## FeCuTeO (P4/nmm): finding the biaxial strain in the (001) plane that gives a target maximum atomic spin moment

To find the biaxial strain in the (001) plane at which FeCuTeO (P4/nmm) has a maximum atomic spin moment of 3.172 μB, within 0.010 μB, a series of rev-vdW-DF2 calculations was run in VASP 6.6.1. Runs can be performed at -1.2, 0, +1.2 and +2.4 %, and at no settings in between.

A first calculation at 0 % returns 3.076 μB. As the result is too low and the direction of change is not yet known, we try -1.2 % next and obtain 2.992 μB. From the last two runs, a linear estimate puts the target at about +1.4 %. The closest setting available is +1.2 %, and there the result is 3.174 μB. The result lies within the tolerance, and the search is complete after three runs.

All runs are collected in the following table in the order in which they were carried out.

| strain (%) | max. spin moment of an atom (μB) |
|---|---|
| 0 | 3.076 |
| -1.2 | 2.992 |
| 1.2 | 3.174 |